Calculations with PBE in CP2K were made, one candidate at a time, to find which of 11 crystals that contain lead reached a formation energy of -1.7945 eV/atom, within 0.0900 eV/atom. The table below lists the volume per atom of the candidates, as obtained in earlier calculations.

```
candidate	volume per atom (Å³)
BaNb2Al2Pb3O12 (I4mm)	12.87
ZrHfPb2O6 (P4mm)	14.75
La6SnPb (P4/mmm)	33.67
Nb2Pb2O7 (Fd-3m)	14.51
ZrTi2PbS6 (P4/mmm)	20.50
PbTiO3 (cubic perovskite)	12.60
TiSiPb2O6 (Fm-3m)	11.52
SiGe2Pb (R3m)	27.50
Nb2Pb4O9 (P-3m1)	16.48
SiGe2PbTe5 (Cm)	32.97
Li2InPb (P4/mmm)	21.85
```

For crystals that contain lead, a larger volume per atom had mostly coincided with a higher formation energy in earlier results, so candidates were selected with this in mind.

First, BaNb2Al2Pb3O12 was calculated, with a result of -2.3056 eV/atom.

The value fell short of the target, and Nb2Pb4O9, whose volume per atom of 16.48 Å³ was larger, was calculated next. It gave -1.7635 eV/atom.

This crystal met the target within the tolerance, which concluded the search after two runs.